This protocol describes a search through 13 crystals that contain zirconium for a band gap of 4.083 eV, within 0.100 eV. The candidates are calculated one by one with VASP 6.6.1 at the LDA level. The table below lists the formation energy of each candidate, known from earlier calculations.

\begin{tabular}{lrr}
\hline
candidate & structure & formation energy (eV/atom) \\
\hline
ZrHf2Ge3O9 & P4/mmm & -2.4536 \\
ZrSi3O8 & Cmmm & -3.1505 \\
ZrTiPb2O6 & R3m & -2.7528 \\
Zr2TiSiO8 & Pmm2 & -3.3170 \\
Zr3HfO8 & Pmm2 & -3.9044 \\
ZrHfW2N2 & P4mm & -0.7859 \\
ZrHfGe2O6 & P4/mmm & -2.4325 \\
NaLaZr2O6 & Amm2 & -3.5349 \\
ScZrPb2 & Pmmm & -0.3284 \\
ZrVGe2 & P4/mmm & -0.2677 \\
ZrSiGe2O8 & Immm & -2.6591 \\
ZrSnPb2O6 & P4mm & -2.2903 \\
ZrTeO & P2\_13 & -2.2242 \\
\hline
\end{tabular}

Previous results for crystals that contain zirconium suggest a rule we can use here: a higher formation energy mostly comes with a smaller band gap. We pick candidates accordingly.

For ZrTiPb2O6, the first candidate, the band gap is 2.458 eV. Since we are below the target, we move to a lower formation energy. Zr3HfO8, at -3.9044 eV/atom, gives 4.028 eV. The search is complete: this is the crystal we were after, found after two runs.